At which biaxial strain in the (001) plane does the density of W3Mo (Fm-3m) reach 16.73 g/cm³, within 0.04 g/cm³? We answer this with PET-MAD-S 1.6 calculations in UPET. The available settings are -2, -1, 0, +1 and +2 %. No other settings can be run.

A first calculation at 0 % yields 16.91 g/cm³. So far the value is too high. We know that stretching a crystal usually lowers its density. The search therefore moves to +1 % and obtains 16.70 g/cm³.

This value is within the tolerance of the target. The search took two runs in total. By interpolation, a value of exactly 16.73 g/cm³ corresponds to about +0.86 %.